We want to know at which biaxial strain in the (001) plane the mean nearest-neighbour distance of Ta2Nb3C2N3 (Amm2) reaches 2.276 Å, within 0.002 Å. We answer this with MACE-MPA-0 calculations in MACE. Runs are available at 0, +1.2, +2.4 and +3.6 % and at no other settings.

A first calculation at 0 % returns 2.237 Å. The value obtained so far is too low. Since stretching a crystal usually moves its atoms apart, the next run uses +2.4 %, which gives 2.265 Å.

Fitting a straight line through the last two runs, we expect the target near +3.3 %. The closest setting available is +3.6 %, and there the result is 2.277 Å. This is within the tolerance, so the search is complete.